This entry tracks a search for the share of Ge replaced by Si that brings the band gap of GeO2 (Pbcn) to 4.252 eV, within 0.200 eV, using PBEsol+D3(BJ) calculations in Quantum ESPRESSO 7.5. The crystal structures were relaxed beforehand with r2SCAN, a different method from the one used for the values here. Bear in mind that we can only look at 0, 25, 50, 75 and 100 %, since those are the settings for which runs can be done here.

The first run, at 100 %, gives 5.782 eV. The first run sat at one end of the available settings and its value came out too high. That leaves only the settings on one side, so the next run uses 75 %, which gives 4.332 eV. This is within the tolerance of the target, so the search stops here after two runs.